# Search among crystals that contain molybdenum for a prescribed formation energy

Calculations with LDA in Quantum ESPRESSO were performed for one candidate at a time, to identify which of 11 crystals that contain molybdenum has a formation energy of -0.26 eV/atom within 0.04 eV/atom.

Earlier calculations give the following values of the mean nearest-neighbour distance for the candidates.

```
candidate  structure  mean nearest-neighbour distance (Å)
WMoTe2S2       P-6m2                               2.5551
AgIrRuMo        P3m1                               2.6494
CaMoSe2Cl      I-4m2                               2.5175
Rh5Mo             Cm                               2.6331
NbMoN2          Pmm2                               2.1741
TaNbW2Mo2       Amm2                               2.6976
Ru3Mo       P6_3/mmc                               2.6490
Li2MoSnO6        R-3                               1.9152
TiRu2MoN2       P4mm                               1.9865
HfMoC           P3m1                               2.1542
MoTe2       P6_3/mmc                               2.7020
```

Among crystals that contain molybdenum, a larger mean nearest-neighbour distance has mostly gone with a higher formation energy in earlier results, and the selection was made accordingly. Starting with HfMoC, the formation energy comes out as -0.47 eV/atom. This is below the target, so a crystal with a larger mean nearest-neighbour distance was chosen next: CaMoSe2Cl, whose mean nearest-neighbour distance is 2.5175 Å. It gives -0.94 eV/atom. The result for CaMoSe2Cl moved away from the target, contrary to the rule of thumb, so the mean nearest-neighbour distance alone does not determine the outcome. The search was continued. Since the value falls short of the target, MoTe2 was taken next because of its larger mean nearest-neighbour distance of 2.7020 Å. The result is -0.25 eV/atom. With this result within the tolerance, the search is complete. It required three runs.